The task is to find the biaxial strain in the (001) plane at which Al3Ag (C2/m) has a strain normal to the plane of 2.108 %, to within 0.200 %. The calculations use EAM in LAMMPS. Only the following settings are available for runs: -1.6, -0.8, +0.8 and +1.6 %.

The run at -0.8 % comes first and gives 0.949 %. Our current result is too low. We know that a crystal that is stretched in a plane usually gets thinner across it, and this tells us to move to -1.6 %. There the value is 2.135 %.

This result is close enough to the target of 2.108 %, and we stop here after two runs. Between the runs, interpolation puts the exact target of 2.108 % at about -1.582 %.